I used r2SCAN in VASP to find which of 11 films that contain magnesium reaches a band gap of 2.696 eV. The tolerance was 0.100 eV, and each run covered one candidate.

I looked up the mean nearest-neighbour distance for each candidate in earlier calculations. The table below lists them.

| candidate | crystal structure | film | mean nearest-neighbour distance (Å) |
|---|---|---|---|
| MgZnSeS(11-20) | P3m1 | 8.0 Å | 2.3671 |
| MgZn2(001) | C2/c | 9.7 Å | 2.7309 |
| MgScGa(110) | half-Heusler | 9.0 Å | 2.7467 |
| Mg3Zn2CdTe6(10-10) | P31m | 20.1 Å | 2.6915 |
| MgSe(001) | rock salt | 13.6 Å | 2.6839 |
| MgV2O6(010) | C2/m | 6.9 Å | 1.7183 |
| MgPbSe2(11-20) | R-3m | 4.1 Å | 2.6246 |
| MgF2(101) | rutile | 5.2 Å | 1.9169 |
| YMgTl(10-10) | P-62m | 6.5 Å | 2.9573 |
| MgGaIn2(110) | I-4m2 | 6.6 Å | 2.9806 |
| MgZnSe2(110) | I-42d | 4.1 Å | 2.4023 |

Among films that contain magnesium, a larger mean nearest-neighbour distance mostly goes with a smaller band gap. That is what earlier results show. It guided my choice here.

The search began with MgScGa(110). That gives 0.280 eV. That is too low. So the next candidate has a smaller mean nearest-neighbour distance: MgZnSeS(11-20), at 2.3671 Å. It gives 3.183 eV. Joining the last two results with a straight line, the target falls at a mean nearest-neighbour distance of about 2.4308 Å. Of the remaining crystals, MgZnSe2(110) is closest, at 2.4023 Å. It gives 3.306 eV. With MgZnSe2(110), the rule of thumb failed. Other factors besides mean nearest-neighbour distance matter here. To lower the result, the next crystal has a larger mean nearest-neighbour distance: MgPbSe2(11-20), 2.6246 Å, giving 2.675 eV. This is the one. The search among the crystals stops here.